## Searching crystals that contain zinc for a wanted bulk modulus

The task here is to pick out, from 10 crystals that contain zinc, one with a bulk modulus of 85.9 GPa to within 4.0 GPa. The bulk modulus is calculated one crystal after another, using SevenNet-0+D3(BJ) in SevenNet 0.13.0. We already have the volume per atom for all candidates from earlier calculations:

```
candidate   structure  volume per atom (Å³)
ZnAl2SiAs4      I-42m                22.250
Zn4SiSnO8       F-43m                10.861
Zn2PbO4        spinel                12.571
LaZnSbO        P4/nmm                20.827
MgZn4CdO6          C2                12.791
ZnCdHgTe3        P3m1                32.488
Mg8ZnCdO10       C2/m                 9.826
ZnSnO2           I4mm                16.032
Zn2SiSnO6          R3                10.375
Zn4TeSeS2        P3m1                22.391
```

Earlier results for crystals that contain zinc show that those with a larger volume per atom mostly have a lower bulk modulus. That guides which candidate to try.

1. I started with LaZnSbO, which gives a bulk modulus of 59.3 GPa.
2. Too low. Going to a smaller volume per atom, I picked ZnSnO2 (16.032 Å³), which gives 85.1 GPa.

That is the one. Finished after two runs.